Which of 13 crystals of space group C2/m that contain nitrogen has a transverse speed of sound of 4.70 km/s, within 0.08 km/s? We calculate the transverse speed of sound one candidate at a time with MACE-MPA-0 in MACE 0.3.16.

The table below lists the known mean atomic mass of each candidate.

| candidate | mean atomic mass (u) |
|---|---|
| ZrW5N6 | 91 |
| Zr3Hf2N5 | 70 |
| Sc2C3N6 | 19 |
| Zr2HfN3 | 67 |
| Hf2CrN3 | 75 |
| Hf5Ti3N8 | 72 |
| Sc5In2N7 | 39 |
| Y3Sc2InN6 | 46 |
| HfTiN2 | 64 |
| ZrSi3Ge2N8 | 31 |
| ZrTi2N3 | 38 |
| AlGa4N5 | 38 |
| Ti2NbVN4 | 37 |

We let earlier results guide the choice: for crystals of space group C2/m that contain nitrogen, the transverse speed of sound is mostly lower where the mean atomic mass is higher.

1. The search begins with Zr3Hf2N5 and obtains 3.67 km/s.
2. We need a lower mean atomic mass and take Sc5In2N7, with 39 u. It returns 4.76 km/s.

That matches the target 4.70 km/s within the tolerance, and the search stops at this crystal after two runs.